**Which of the crystals that contain hafnium has the formation energy I am after**

Using r2SCAN in VASP, I compute the formation energy of one candidate after another among 10 crystals that contain hafnium until one is at -3.0988 eV/atom to within 0.1000 eV/atom. Here is the mean nearest-neighbour distance of each candidate, as known from earlier work:

```
candidate      structure  mean nearest-neighbour distance (Å)
HfVSi2              R-3m                                2.525
Sr3HfSnO7           I4mm                                2.173
ZrHfC2            P4/mmm                                2.337
HfTi2MoC4           C2/m                                2.179
HfZnBi            P4/mmm                                3.044
HfTi2MoSi8            Pm                                2.503
HfSi3PbO9          P-6c2                                1.726
Hf2SeS              Imm2                                2.643
HfGa4Si2GeO14         Cm                                1.743
ZrHfO4              Pban                                2.050
```

I go by a trend among crystals that contain hafnium: a larger mean nearest-neighbour distance usually comes with a higher formation energy. First run: HfGa4Si2GeO14, with a formation energy of -2.4962 eV/atom. To bring the value down I chose HfSi3PbO9, whose mean nearest-neighbour distance of 1.726 Å is smaller. Its result is -3.0154 eV/atom. Close enough to -3.0988 eV/atom. This is the one.